Target: a Fermi velocity of 3.989 ×10⁵ m/s for AlPt3 (Cu3Au type), within 0.007 ×10⁵ m/s. Variable: strain along [110] under uniaxial stress. Method: SCAN in VASP. The geometries come from an earlier relaxation with PBEsol. The calculations can be done at -1.5, 0, +1.5 and +3 % and at no other setting.

Start at -1.5 %. Result: 4.055 ×10⁵ m/s.

The first run used a setting at one end of the range. Its result was too high. Only settings on one side remain. The next run uses 0 % and gives 4.048 ×10⁵ m/s.

Go further in the same direction. At +1.5 %, the result is 3.987 ×10⁵ m/s.

The target was 3.989 ×10⁵ m/s. This result is within the tolerance, so the search ends.

Exactly 3.989 ×10⁵ m/s lies at roughly +1.45 %, by interpolation between the runs.